This search uses MS2 in VASP to calculate the band gap of 11 crystals that contain indium, one at a time, until one comes to 2.25 eV within 0.08 eV. The geometries come from an earlier relaxation with r2SCAN.

The mean atomic mass of each candidate is already known and is listed below.

| candidate | structure | mean atomic mass (u) |
|---|---|---|
| AlGa2In2P5 | C222 | 55.09 |
| GaIn3Sb3P | Amm2 | 101.30 |
| InSbO4 | P3_121 | 50.10 |
| AlIn2SbAs2 | Imm2 | 88.04 |
| AlGaIn2As4 | P-4m2 | 78.25 |
| HfIn2Cu2SnO8 | Imm2 | 55.85 |
| Al3InAs4 | I-42m | 61.93 |
| InNO4 | P3_121 | 32.14 |
| InN | zinc blende | 64.41 |
| AlGa2In2Sb5 | R3m | 100.49 |
| AlGa2In2P5 | R3m | 55.09 |

Among crystals that contain indium, a higher mean atomic mass has mostly gone with a smaller band gap in earlier results. That is used here to pick candidates.

First up is Al3InAs4, which gives 1.80 eV. Too low, so the next pick has a lower mean atomic mass. That is InSbO4, at 50.10 u, and it comes out at 2.08 eV. Since the value falls short, we turn to InNO4, with a lower mean atomic mass of 32.14 u. The result is 2.21 eV. This crystal fits the target, and the search ends here.